The pressure that gives Al4C3 (R-3m) a chosen elastic constant C33

We seek the pressure for which the elastic constant C33 of Al4C3 (R-3m) equals 399.5 GPa within 5.0 GPa. The calculations are done with PBEsol using Quantum ESPRESSO. Runs were possible only at the settings 0, 4, 8, 12 and 16 GPa.

Run one is at 0 GPa, with a result of 370.0 GPa. Since the first setting lies at one end of the range, a result that is too low leaves only one side open. The search moves to 4 GPa. This run gives 397.2 GPa. The result is within the tolerance. No further runs are needed.